On the strain along [001] under uniaxial stress required for a given volume per atom of Pb7SeS6 (C2/m)

Which strain along [001] under uniaxial stress brings the volume per atom of Pb7SeS6 (C2/m) to 27.61 Å³, within 0.01 Å³? Calculations with PBE in VASP can answer this. Calculations can only be run at the following settings: -1, 0, +1 and +2 %.

At 0 %, the calculation gives 27.51 Å³.

At this point the result is too low. It is known that stretching a crystal usually gives it more volume, so the search moves to +1 %. This gives 27.61 Å³.

With the result inside the tolerance, the search stops at this point.